**Search over pressure for a target density of AlGaNi6 (P4/mmm)**

This search looks for the pressure that gives AlGaNi6 (P4/mmm) a density of 8.58 g/cm³, within 0.01 g/cm³. All runs use PBEsol in VASP. Calculations can be done for 0, 1.5, 3 and 4.5 GPa and for no other settings.

The first run is at 4.5 GPa. It gives 8.70 g/cm³. The value so far is too high. It is known that pressure raises the density. So the next setting is 3 GPa. It gives 8.64 g/cm³. By a straight line through the last two results, the target lies near 1.5 GPa. 1.5 GPa is the closest setting available. It yields 8.58 g/cm³. This is close enough. The search is complete after three runs.